Which of 15 films that contain germanium has an ionisation energy of 5.64 eV, within 0.10 eV? To find out, we calculate the ionisation energy with PBEsol in Quantum ESPRESSO for one candidate after another. The table below lists the band gap of each candidate, taken from earlier calculations.

```
candidate,crystal structure,film,band gap (eV)
GeSnSeS(110),Pmc2_1,14.6 Å,0.7
ZrGeO4(101),I4_1/a,13.3 Å,3.4
MgGeN2(11-20),R3m,4.8 Å,0.7
GeTe(100),–,"12 Å, Ge at the surface",0.4
Si3GeO8(001),Immm,9.1 Å,2.2
Ge5Te2Se2S(11-20),R3m,6.0 Å,0.5
Ti2GeO6(001),C2,5.9 Å,3.4
SnGeSiC(11-20),P3m1,3.7 Å,0.7
SrAlGeH(11-20),P3m1,8.5 Å,0.5
Si3Ge2Sn(11-20),P3m1,"8.1 Å, H-capped",1.1
TiSiGeC(11-20),P3m1,3.6 Å,0.2
NaGeNO(100),Pca2_1,14.0 Å,2.3
Si4GeSn(010),Imm2,"6.0 Å, H-capped",1.0
Si2Ge2Cl(010),–,"13 Å, H-capped, Cl at the surface",0.2
SiGe(001),C2/m,"13.4 Å, H-capped",0.9
```

For films that contain germanium, earlier results suggest that a larger band gap usually comes with a higher ionisation energy, and the search follows this.

The first candidate is Si3Ge2Sn(11-20), whose ionisation energy comes out at 4.59 eV.

Too low. Moving to a larger band gap, the search takes NaGeNO(100), at 2.3 eV, which returns 5.59 eV.

So this is the crystal that was looked for, and no further candidates need to be checked.